Finding the biaxial strain in the (0001) plane that gives YScInN3 (P-3m1) a target minimum direct gap

Target: a minimum direct gap of 1.209 eV for YScInN3 (P-3m1), within 0.010 eV. The biaxial strain in the (0001) plane is varied in PBE runs with VASP. Settings are limited to 0, +1, +2 and +3 %.

First run at 0 %: 1.052 eV. The opening run took the outermost setting and fell short of the target. This leaves a single direction open. Moving to +1 % gives 1.132 eV.

A straight line through the two latest runs hits the target at about +2.0 %. At +2 %, the nearest available setting, the result is 1.207 eV. With this result inside the tolerance, the search is complete.